### MgZnO2 (Cm): minimum direct gap controlled by pressure

We sought the pressure at which the minimum direct gap of MgZnO2 (Cm) reaches 4.650 eV within 0.010 eV, using PBE0 calculations in the unnamed plane-wave code. The structures entering these calculations had been optimized with PBEsol. Calculations are available only at the following settings: 0, 3, 6 and 12 GPa.

An initial calculation at 0 GPa yields 4.377 eV.

The first run used the extreme setting and returned a value that was too low. This left settings on a single side of it, of which 6 GPa was tried next. The result was 4.530 eV.

The straight line through the last two points meets the target at roughly 10.7 GPa. We therefore ran 12 GPa, the nearest available setting, and obtained 4.651 eV.

This agrees with the target of 4.650 eV within the tolerance, and the search ends after three runs.